We ask at which pressure the maximum atomic spin moment of Co11Rh (Pmm2) reaches 1.661 μB within 0.005 μB, and answer this with PBEsol calculations in GPAW with local orbitals. We compute this quantity only at 0, 5, 10, 15 and 20 GPa.

Starting at 0 GPa, we obtain a value of 1.681 μB.

The search starts at one end of the range, where the value turns out too high. The remaining settings all lie on one side, and the run with 5 GPa returns 1.658 μB.

The result meets the tolerance, and no further runs are needed.